So, for Zr3O (P6_322), we're looking for the biaxial strain in the (10-10) plane where the density comes out at 6.55 g/cm³, within 0.01 g/cm³. Each run is a MACE-MPA-0 calculation in MACE. Our options for the calculation are 0, +0.5, +1 and +1.5 %. Any answer has to be one of these.

The first run, at +1.5 %, gives 6.47 g/cm³.

So far the result is too low. We know that stretching a crystal usually lowers its density. That points us to +0.5 %, which comes out at 6.54 g/cm³. Here the result is inside the tolerance, and the search is done after two runs.